The question considered is which of 11 crystals of space group R3m reaches a maximum zone-centre phonon frequency without LO shift of 608 cm⁻¹, with a tolerance of 20 cm⁻¹. The maximum zone-centre phonon frequency without LO shift is computed candidate by candidate, with PBEsol in the unnamed code.

Values of bulk modulus from earlier calculations are available for all candidates and are shown here.

| candidate | bulk modulus (GPa) |
|---|---|
| Hg5Se4S | 52.9 |
| ZnCd4Te3Se2 | 46.4 |
| Al4CdAs4Te | 64.4 |
| InAuTe2 | 48.9 |
| Nb3CN | 268.9 |
| Ca2ClF3 | 50.9 |
| MgGaInSe4 | 44.6 |
| Zn5Te2Se2S | 59.2 |
| HfTiC | 142.7 |
| GaInSbN | 71.4 |
| GaHgSbTe | 45.9 |

The choice of candidate is guided by earlier results for crystals of space group R3m: where the bulk modulus is higher, the maximum zone-centre phonon frequency without LO shift is mostly higher as well.

1. The search starts with Hg5Se4S, which gives 246 cm⁻¹.
2. Too low, so the search moves to a higher bulk modulus. HfTiC, with 142.7 GPa, gives 616 cm⁻¹.

This value lies within the tolerance, which identifies the crystal sought. The search stops after two runs.